For MoSe2 (single layer), which strain along the line at right angles to a shortest lattice vector under uniaxial stress brings the minimum direct gap to 2.007 eV? We accept a result within 0.010 eV. Calculations are done with HSE03, using VASP. The structures used here come from an earlier relaxation with PBEsol. Only -2.4, -1.2, 0, +1.2 and +2.4 % can be used as settings.

We start at +2.4 %. The result is 1.774 eV.

As the first run was made at an end of the range and fell short, there is just one direction left to explore. Trying +1.2 % gives 1.836 eV.

A straight line through the last two runs reaches the target at about −2.1 %. The nearest available setting is −2.4 %. It gives 2.012 eV.

Close enough. The search stops after three runs.